The aim is to identify which of 15 crystals of four elements has a volume per atom of 12.7 Å³ within 0.2 Å³. Candidates are calculated one after another with PBE+U in VASP 6.6.1.

The mean atomic mass of each candidate is already known and is listed in the following table.

| candidate | structure | mean atomic mass (u) |
|---|---|---|
| Sr3NdV2O9 | P6_3/mmc | 44 |
| MnFeSiO4 | P2_12_12_1 | 29 |
| GdFe8AsP4 | Pmmn | 57 |
| TiMn3Ag2O8 | Cmc2_1 | 40 |
| CrCu2P2O8 | P-1 | 28 |
| Na2Mn2TeO6 | C2/m | 34 |
| SrVCuF7 | C2 | 34 |
| LiTbMn6O8 | R3 | 39 |
| Ca3Co2Si4O14 | Cm | 25 |
| Cs3MnNi2F9 | P6_3/mmc | 49 |
| K2CrAuF8 | Immm | 40 |
| Gd2ErAl9Ni6 | P6/mmm | 60 |
| BaCr2Co2O8 | R-3 | 37 |
| EuFe4Co2Ge6 | Cmcm | 71 |
| V3SnO4F6 | Fm-3m | 32 |

Candidates are selected using a trend found in earlier results for crystals of four elements: those with a higher mean atomic mass mostly have a larger volume per atom.

1. The first candidate is Gd2ErAl9Ni6, for which a volume per atom of 16.0 Å³ is obtained.
2. The last result exceeds the target. A candidate with a lower mean atomic mass is therefore calculated: BaCr2Co2O8 (37 u), which yields 12.8 Å³.

The target is thereby met within the tolerance, and this crystal is taken as the one looked for.